This entry searches 8 films that contain magnesium for one with an electron affinity of 5.4 eV, within 0.1 eV. Candidates are calculated one by one with LDA in GPAW. Geometries were not relaxed here. They were taken from a relaxation with PBEsol. The band gap of each candidate is known from earlier calculations. The table lists them.

```
candidate	crystal structure	film	band gap (eV)
Mg2Zn3SnO6(10-10)	–	10 Å, Sn at the surface	1.2
Mg2PCl(11-20)	P-6m2	11.2 Å	1.3
Mg2Sn(110)	antifluorite	9.5 Å	0.3
MgCu2O3(100)	Pmmn	4.0 Å	0.2
MgZnCdTe3(10-10)	P6_3mc	3.9 Å	2.1
Mg5Si5Bi2As8(11-20)	–	10 Å, Bi at the surface	0.2
Na2Mg2SbAs(110)	Pmma	6.7 Å	0.5
MgZnCdO3(100)	Imm2	6.7 Å	1.1
```

For films that contain magnesium, earlier results indicate that the electron affinity is mostly smaller where the band gap is larger. The search uses this to decide which candidate to try.

The first candidate is Na2Mg2SbAs(110). Its electron affinity is 3.9 eV. Below the target. A smaller band gap is needed, so MgCu2O3(100) comes next, with 0.2 eV. Its result is 5.4 eV. This is the one that was looked for, with the target of 5.4 eV met.